# Crystals that contain yttrium with a given formation energy

For 11 crystals that contain yttrium, the question is which one has a formation energy of −2.03 eV/atom within 0.10 eV/atom. Runs use r2SCAN with VASP 6.6.1, one crystal at a time. Earlier calculations provide the mean nearest-neighbour distance for all candidates, as shown here.

```
candidate  structure  mean nearest-neighbour distance (Å)
Y2VPO8         I-4m2                               1.7406
NaYCo4O8       F-43m                               1.9525
CaY4CdSe8      F-43m                               2.7729
YScO3            R-3                               2.1170
Y6ScInN8        P2/m                               2.3909
YAl3Te4         I422                               2.8275
Y2Te2S         P-6m2                               2.9048
YSc2N3          C2/m                               2.2750
YMg2SbC       P4/mmm                               2.4568
Y2C             R-3m                               2.4871
YTeO            Cmce                               2.4588
```

In earlier results for crystals that contain yttrium, those whose mean nearest-neighbour distance is larger mostly have a higher formation energy. The selection follows this rule, restricted to crystals that contain yttrium.

First candidate: Y2VPO8, giving −3.33 eV/atom. Below target, so a larger mean nearest-neighbour distance is needed. YScO3, at 2.1170 Å, gives −3.86 eV/atom. Contrary to the rule of thumb, YScO3 moves the result away from the target, which shows that the mean nearest-neighbour distance is not the only factor. The search continues. The next candidate, YAl3Te4, has a larger mean nearest-neighbour distance of 2.8275 Å and gives −0.42 eV/atom. By linear estimate from the last two results, the target lies near a mean nearest-neighbour distance of 2.4950 Å. The closest remaining candidate, Y2C at 2.4871 Å, gives −0.48 eV/atom. Too high: the search moves to a smaller mean nearest-neighbour distance, choosing YSc2N3 (2.2750 Å). The result is −2.10 eV/atom. The value lies within the tolerance, so this crystal is the answer to the search.